Search for a target density among crystals of the CsCl type

This entry documents a search among 12 crystals of the CsCl type for a density of 8.00 g/cm³ (tolerance 0.30 g/cm³), evaluating candidates individually with LDA in VASP.

The following table gives the known mean atomic mass for all candidates.

| candidate | mean atomic mass (u) |
|---|---|
| HfN | 96 |
| SnO | 67 |
| CuPd | 85 |
| TiPd | 77 |
| CsTl | 169 |
| SmO | 83 |
| LiHg | 104 |
| TiCo | 53 |
| NbRu | 97 |
| CaSc | 43 |
| KI | 83 |
| CaO | 28 |

The search draws on a tendency seen in earlier results for crystals of the CsCl type, where those with a higher mean atomic mass mostly also have a higher density.

1. For LiHg, the first crystal calculated, the density is 10.47 g/cm³.
2. As the result exceeds the target, the next candidate should have a lower mean atomic mass. TiPd, with 77 u, yields 8.56 g/cm³.
3. On a straight line through the last two points, the target corresponds to a mean atomic mass of approximately 69 u. The nearest remaining crystal, SnO (67 u), gives 7.87 g/cm³.

This crystal is the one that was sought, and the search ends here.